Calculations with PET-OMat-S in UPET 0.3.1 are used to find the share of Ga replaced by In that brings the mean nearest-neighbour distance of AlGa3P4 (Pmm2) to 2.48 Å, within 0.01 Å. Calculations can be done at 0, 33.3, 50, 83.3 and 100 % and at no other setting.

The first value, obtained at 83.3 %, is 2.45 Å. With the value too low and the direction unknown after one run, the next run is at 33.3 %. It yields 2.41 Å. The direction of the last step was wrong. A run on the other side, at 100 %, gives 2.48 Å. The result lies close enough to 2.48 Å, so the search stops after three runs.

All runs described in this section are collected in the following table in the order they were carried out.

| share replaced (%) | mean nearest-neighbour distance (Å) |
|---|---|
| 83.3 | 2.45 |
| 33.3 | 2.41 |
| 100 | 2.48 |